The question for this entry: at which biaxial strain in its plane does the film height of Sr2CuI2O2 (single layer) reach 6.906 Å, within 0.007 Å? We answer it with PBE calculations in VASP. The setup allows runs at -1, -0.5, 0, +0.5 and +1 % and at nothing in between.

We start at +0.5 % and get 6.869 Å.

Below target. To learn which way the value moves, we run at 0 % as well and obtain 6.902 Å. The result lies within the tolerance, and we stop the search at this point.